W2SeS3 (Cm): finding the pressure that gives the wanted change in volume per atom

At which pressure does the change in volume per atom of W2SeS3 (Cm) reach -3.438 %, within 0.200 %? I answered this with PBE+D3(BJ) calculations in the unnamed code. I have 1, 2, 3 and 4 GPa to choose from when setting up runs, and nothing in between.

First run: 1 GPa, result -1.860 %. Since the starting setting was already an extreme one and the result was too high, I could only move in one direction. The next run, with 3 GPa, gives -4.712 %. From a linear estimate over the last two runs, the target should be near 2.1 GPa. The nearest setting I can use is 2 GPa: -3.390 %. The target of -3.438 % is met within the tolerance, and the search stops.